This search varies the pressure for NaLaZr2O6 (P4/mmm). The target band gap is 3.168 eV, within 0.009 eV. Each run is a calculation with PBE in the unnamed code. Runs are possible only at 0, 4, 8, 12 and 16 GPa.

First run at 12 GPa. Result: 3.317 eV. Above the target. One point gives no direction. Second run at 8 GPa: 3.276 eV. Drawing a straight line through the last two results points to about -2.5 GPa. The next run is at 0 GPa, the nearest possible. It gives 3.172 eV. This is close enough. The search stops.